This section determines the biaxial strain in the (0001) plane for which the mean nearest-neighbour distance of Ba2TeS (R-3m) is 3.3178 Å within 0.0020 Å. All runs use r2SCAN in GPAW. Runs are available at -1.5, -0.75, 0, +0.75 and +1.5 % and at no intermediate or further settings.

Starting at +1.5 %, the calculated value is 3.3464 Å.

So far the result is too high. From physics, stretching a crystal usually moves its atoms apart. Accordingly, 0 % was run next, and it gave 3.3272 Å.

From the last two runs, a linear estimate gives roughly -0.73 %. The next run is therefore at -0.75 %, the nearest possible setting, and gives 3.3177 Å.

The result is within the tolerance, which ends the search. In total, three runs were needed.